# Which biaxial strain in the (001) plane brings the volume per atom of Al7As6P (Imm2) to a set value?

We look for the biaxial strain in the (001) plane that brings the volume per atom of Al7As6P (Imm2) to 23.433 Å³, with a tolerance of 0.020 Å³. Each run uses PBE in GPAW 26.7.0. Only the settings -1, -0.5, 0, +0.5 and +1 % are available for runs.

Run one uses -1 % and returns 22.936 Å³. The current value is too low. From physics we know that stretching a crystal usually gives it more volume, so 0 % is the sensible next choice. It yields 23.184 Å³. The last two runs, joined by a straight line, suggest about +1.00 %. The closest available choice is +1 %, and it yields 23.422 Å³. The value is within the tolerance, and the search ends after three runs.